**Finding a crystal with a given effective electron mass among crystals that contain sulfur**

We want to find, among 12 crystals that contain sulfur, one with an effective electron mass of 0.471 mₑ, give or take 0.020 mₑ. Candidates are calculated one after another with PBEsol+D3(BJ) in SIESTA.

From previous calculations, the band gap of each candidate is as follows.

| candidate | structure | band gap (eV) |
|---|---|---|
| Zn5SeS4 | I-4m2 | 2.1 |
| Na2S | rutile | 2.0 |
| CaCdS2O8 | Amm2 | 3.5 |
| Mg2SeS | R-3m | 2.0 |
| Zn2HgSeS2 | Cm | 1.0 |
| Li2CdSnS4 | I-42m | 1.9 |
| Li2S | rutile | 2.6 |
| MgZnIn4S8 | F-43m | 1.5 |
| MgS | rock salt | 2.7 |
| KLaS2 | R-3m | 2.3 |
| In4Se3S | P3m1 | 0.5 |
| Zn7Se3S4 | R3m | 1.7 |

For crystals that contain sulfur, previous results suggest that the effective electron mass is usually larger when the band gap is larger. This steers the search.

The first candidate is Na2S, and its effective electron mass comes out as 0.299 mₑ. The value falls short of the target, which points to a larger band gap. The next candidate is MgS, with 2.7 eV, giving 0.320 mₑ. Too low, then, so we look for a larger band gap and pick CaCdS2O8 (3.5 eV). The result is 0.491 mₑ. This crystal is the one sought, which ends the search after three runs.